At which biaxial strain in the (100) plane does the mean nearest-neighbour distance of Fe3Ni4 (C2/m) reach 2.458 Å, within 0.002 Å? We answer this with a series of PET-OMat-S calculations in UPET. Only the settings -3, -2, -1 and 0 % were available for the calculations, and any answer must be drawn from them.

A first calculation at 0 % gives 2.481 Å.
The value so far was too high. Because stretching a crystal usually moves its atoms apart, the next run used -1 %, which gave 2.472 Å.
Drawing a straight line through the last two results places the target near -2.6 %. The run at -3 %, the nearest possible setting, gives 2.431 Å.
A straight line through the last two runs reaches the target at about -1.7 %. The nearest available setting is -2 %, which gives 2.458 Å.
This lies within the tolerance, so the search ends here.